Matching a desired volume per atom within a set of crystals of space group Cmmm

The question here is which of 10 crystals of space group Cmmm has a volume per atom of 24.2 Å³, to within 0.5 Å³. I calculated the volume per atom of the candidates one after another with AM05, using VASP. The mean atomic mass of each candidate is already known and is listed in the table below.

```
candidate  mean atomic mass (u)
Hf3TiC4                    78.9
ZrSiGe2O8                  32.7
NbMo3                      95.2
TiAl2                      33.9
FeCo2Sn3                   88.3
MgIn2                      84.6
NbBiSe4                   103.0
Co2WMo                     99.4
Hf3TiSi4                   87.0
Hf3TiGe4                  109.2
```

The choice of candidates was guided by earlier results for crystals of space group Cmmm, in which a higher mean atomic mass was mostly accompanied by a larger volume per atom.

I started the search with NbBiSe4, whose volume per atom came out as 27.8 Å³. Since the result is above the target, the next candidate was MgIn2, with a lower mean atomic mass of 84.6 u. This gave 24.0 Å³. This crystal is therefore the one I was looking for.